Among 12 crystals of space group P3m1, the aim is to find one whose mean nearest-neighbour distance equals 2.56 Å to within 0.02 Å. Candidates are calculated one after another with LDA in CP2K. The following table gives the known mean atomic mass of every candidate.

\begin{tabular}{lr}
\hline
candidate & mean atomic mass (u) \\
\hline
AlGaAsP & 50.65 \\
Ga3InTe2Se2 & 92.14 \\
Zn5CdS6 & 52.64 \\
AlGa2SbN2 & 52.70 \\
Zn3CdS4 & 54.60 \\
In3P2N & 70.07 \\
HgGeSb2Te5 & 128.30 \\
Ga3AsP2 & 57.67 \\
ZnHgSe2 & 105.98 \\
ZnPbSe2 & 107.63 \\
Hg3TeSe2 & 147.89 \\
Ga3Sb3As2N4 & 65.03 \\
\hline
\end{tabular}

Within crystals of space group P3m1, earlier results link a higher mean atomic mass to a larger mean nearest-neighbour distance in most cases. The candidates are chosen accordingly.

First, Zn3CdS4 is calculated, giving a mean nearest-neighbour distance of 2.32 Å. The result lies below the target. The search therefore moves to Ga3InTe2Se2, whose mean atomic mass is higher at 92.14 u, and obtains 2.55 Å. This crystal matches the target 2.56 Å, so the search stops here after two runs.